The question here is what share of Ge replaced by Bi brings the lattice parameter a of SiGe3 (C2/m) to 13.3765 Å, to within 0.0200 Å. Calculations with PBEsol in GPAW 26.7.0 answer it. Calculations were possible at 0, 4.17, 8.33 and 16.67 %, and at no other settings.

Starting point 0 %, result 13.1738 Å. The value from the first run is too low, and that run used the end setting of the range. So the only settings worth trying are on the opposite side. With 4.17 % the result is 13.3285 Å.

The value is closer but not there yet, so 8.33 % is next. It gives 13.3875 Å. That meets the target of 13.3765 Å within the tolerance. The search is finished. Interpolated, the setting for exactly 13.3765 Å is about 7.55 %.

Below is the full list of runs, in the order I made them.

```json
[
  {"share replaced (%)": 0, "a (Å)": 13.1738},
  {"share replaced (%)": 4.17, "a (Å)": 13.3285},
  {"share replaced (%)": 8.33, "a (Å)": 13.3875}
]
```